Among 11 films that contain tin, we look for one whose work function lies within 0.03 eV of 4.19 eV. The calculations use the unnamed code at the r2SCAN level, one candidate at a time. Values of mean nearest-neighbour distance from earlier calculations are available for all candidates:

| candidate | crystal structure | film | mean nearest-neighbour distance (Å) |
|---|---|---|---|
| CuAuSn2(10-10) | – | 7 Å, Sn at the surface | 2.627 |
| Sr2SnBiP2(110) | P4mm | 9.4 Å | 2.682 |
| Cu2AgSn(001) | Cmcm | 8.8 Å | 2.676 |
| AuPdSn8(010) | – | 12 Å, Sn at the surface | 2.796 |
| Mg3Sn(0001) | P6_3/mmc | 5.2 Å | 3.133 |
| IrSnSe(010) | P2_1/c | 9.5 Å | 2.477 |
| CoCuSn2(10-10) | P-3m1 | 13.8 Å | 2.523 |
| AuPdGe4Sn4(010) | – | 12 Å, Ge at the surface | 2.732 |
| AlCu6Sn(001) | – | 10 Å, Al at the surface | 2.535 |
| NiRuSiSn(100) | Pmn2_1 | 5.5 Å | 2.335 |
| ScAuSn(110) | half-Heusler | 11.5 Å | 2.756 |

In earlier results for films that contain tin, crystals whose mean nearest-neighbour distance is larger mostly have a work function that is smaller. This trend steers the search.

We begin with AuPdSn8(010), which gives 4.14 eV. As the value falls short of the target, a crystal with a smaller mean nearest-neighbour distance is chosen next. This is ScAuSn(110), at 2.756 Å, and the result is 4.18 eV. The value is close enough to 4.19 eV, so this is the crystal required.